The task is to find which of 11 crystals that contain niobium has a maximum zone-centre phonon frequency without LO shift of 221.22 cm⁻¹, within 30.00 cm⁻¹. The maximum zone-centre phonon frequency without LO shift is computed with PBEsol in VASP, one candidate at a time.

From earlier calculations, the mean nearest-neighbour distance of each candidate is already known:

| candidate | structure | mean nearest-neighbour distance (Å) |
|---|---|---|
| HfNbCN | P4/mmm | 2.23 |
| Nb2SiS | P6_3/mmc | 2.52 |
| YNbCd2O6 | Fm-3m | 2.17 |
| NbVN2 | P-6m2 | 2.11 |
| Nb2Mo | P-3m1 | 2.76 |
| NbAu2 | I4/mmm | 2.81 |
| TiNbAsC | R3m | 2.29 |
| NbPtMo2 | P4/mmm | 2.75 |
| LiNbS2 | P6_3/mmc | 2.49 |
| TaNbAl2 | Heusler | 2.77 |
| NbVO5 | Cm | 1.77 |

In earlier results for crystals that contain niobium, candidates with a larger mean nearest-neighbour distance mostly showed a lower maximum zone-centre phonon frequency without LO shift. That trend guides the selection here. We start with NbVN2. It gives 646.75 cm⁻¹. To bring the value down toward the target, we try a larger mean nearest-neighbour distance. NbPtMo2, at 2.75 Å, gives 254.75 cm⁻¹. According to a straight line through the two most recent results, the target corresponds to a mean nearest-neighbour distance of about 2.80 Å. The candidate closest to this value is NbAu2, with 2.81 Å, and it produces 196.58 cm⁻¹. This crystal falls within the tolerance of the target, so the search ends with it.